Using PBEsol in VASP, we look for the biaxial strain in the (10-10) plane that brings the density of MgZnSeS (R3m) to 3.78 g/cm³, within 0.01 g/cm³. We treat the settings as a discrete list: -2, -1, 0, +1 and +2 %. A run at any value outside this list is not possible.

The first run, at +2 %, gives 3.62 g/cm³.
The value so far is too low. Since stretching a crystal usually lowers its density, we move to +1 %, which gives 3.66 g/cm³.
The last two runs, joined by a straight line, put the target at about −2.0 %. We take −2 % as the nearest setting and find 3.78 g/cm³.
We are now within the tolerance, so no further run is needed. The search takes three runs in total.